My question here is which of 11 crystals of space group Amm2 that contain selenium reaches a formation energy of -1.44 eV/atom, with a tolerance of 0.08 eV/atom. I answered it by calculating candidates one after another with PBE in CP2K 2026.2.

From earlier calculations, the volume per atom of each candidate is already known. I list these values in the following table.

| candidate | volume per atom (Å³) |
|---|---|
| KYHf2Se6 | 28.7 |
| ScBi3Se2O4 | 18.6 |
| Ga4Au4TeSe6S | 38.2 |
| Hg2TeSe | 29.2 |
| KScHf2Se6 | 28.7 |
| Sc3BiSe2O4 | 16.4 |
| Zn2TeSe | 23.8 |
| Cd4TeSe2S | 30.8 |
| BaTiSe3 | 27.2 |
| CaTiSeO2 | 16.8 |
| Ga4In4TeSe6S | 27.4 |

To choose among the candidates, I rely on a trend seen in earlier results for crystals of space group Amm2 that contain selenium: where the volume per atom is larger, the formation energy is mostly higher as well.

1. I began with CaTiSeO2, for which the formation energy comes out as -2.33 eV/atom.
2. The result is below the target. Moving to a larger volume per atom, I took Zn2TeSe, at 23.8 Å³, which gives -0.33 eV/atom.
3. On a linear estimate, the target corresponds to a volume per atom of about 19.9 Å³. Among the candidates not yet tried, ScBi3Se2O4 is closest with 18.6 Å³. Its result is -1.38 eV/atom.

With this, I have found the crystal sought. The search took three runs.